The goal is an elastic constant C44 of 61.33 GPa, with a tolerance of 2.00 GPa, among 15 crystals that contain palladium. We work through them one by one with PET-OMAD-S calculations in UPET 0.3.1. From earlier calculations, we already know the volume per atom of each candidate:

| candidate | structure | volume per atom (Å³) |
|---|---|---|
| TlPd3 | I4/mmm | 16.1 |
| SrPd5 | P6/mmm | 18.1 |
| LiPd2Ge | Heusler | 13.4 |
| LiPd2Si | Heusler | 12.6 |
| Li2InPd | F-43m | 15.7 |
| Li2GaPd | F-43m | 13.6 |
| LiHfPd2 | Heusler | 15.6 |
| Hg2Pd | P4/mmm | 21.6 |
| InAuPdSb | P3m1 | 21.0 |
| InCuPd2 | P-6m2 | 15.6 |
| HfPd2 | I4/mmm | 16.5 |
| ZrPd12Si3Ge2 | P-6 | 14.5 |
| PdAsSe | P2_13 | 18.8 |
| LuPd2Pb | Heusler | 19.0 |
| PdPt | P4/mmm | 14.7 |

So for crystals that contain palladium, the earlier results suggest a rule: when the volume per atom is larger, the elastic constant C44 is mostly lower. We use that to pick candidates. For the first run we take InAuPdSb and get 39.25 GPa. The value is below the target, so we move to SrPd5, with its smaller volume per atom of 18.1 Å³. It gives 58.87 GPa. Too low. We go to a smaller volume per atom and take HfPd2, whose volume per atom is 16.5 Å³. That gives 61.86 GPa. This is close enough to the target of 61.33 GPa, so the search can stop with this crystal.